# Finding a target defect formation energy among oxygen vacancies

Among 10 oxygen vacancies, which one has a defect formation energy of 6.502 eV, within 0.100 eV? I find out with r2SCAN+D3(BJ) calculations in the unnamed plane-wave code, one crystal at a time.

Earlier calculations give the maximum shift of a host atom for each candidate, as listed here.

| candidate | crystal structure | defect | max. shift of a host atom (Å) |
|---|---|---|---|
| Ba2LaTaO6 | R-3 | O vacancy, cell of 29 atoms | 0.2 |
| AlGaO3 | C2/m | O vacancy (next to 1 Al and 3 Ga), cell of 29 atoms | 0.1 |
| MgSnO2 | Pm | O vacancy (site 4 of 6), cell of 23 atoms | 0.0 |
| SnPbO3 | Cmcm | O vacancy (site 2 of 2), cell of 29 atoms | 0.3 |
| Mg2SiO4 | spinel | O vacancy, cell of 55 atoms | 0.1 |
| K3NbO8 | I-42m | O vacancy (5-fold site), cell of 23 atoms | 0.6 |
| BaY2O4 | spinel | O vacancy, cell of 27 atoms | 0.1 |
| MgZnO2 | P3m1 | O vacancy (next to 1 Mg and 3 Zn), cell of 35 atoms | 0.2 |
| TaInO4 | P2/c | O vacancy (next to 1 In and 2 Ta), cell of 23 atoms | 0.7 |
| SrSc2O4 | Cmcm | O vacancy (next to 4 Sc), cell of 41 atoms | 0.1 |

To pick candidates, I rely on what earlier results show for oxygen vacancies: those with a larger maximum shift of a host atom mostly have a lower defect formation energy. The first candidate is the O vacancy in MgZnO2, and its defect formation energy comes out as 4.710 eV. The result is below the target. I therefore choose the O vacancy in MgSnO2, with a smaller maximum shift of a host atom of 0.0 Å, and get 6.500 eV. It matches the target of 6.502 eV within the tolerance, so this is the crystal I was looking for.